# Finding the biaxial strain in the (0001) plane that gives Fe2Co2Ni (R3m) the mean nearest-neighbour distance we want

Suppose we want the mean nearest-neighbour distance of Fe2Co2Ni (R3m) to be 2.47 Å, give or take 0.01 Å. What biaxial strain in the (0001) plane is needed? Calculations with PBE, using the unnamed plane-wave code, will tell us. You cannot pick any setting you like, though. A run can be carried out at -4.5, -3, -1.5 and 0 % only.

We begin at 0 %, which gives 2.49 Å. At the moment the value is too high. It helps to recall that stretching a crystal usually moves its atoms apart. Following this, we choose -3 %, and the result is 2.43 Å. The last two runs define a straight line, which crosses the target near -1.0 %. The closest setting on offer is -1.5 %. It gives 2.47 Å. That falls within the tolerance, and the search is complete.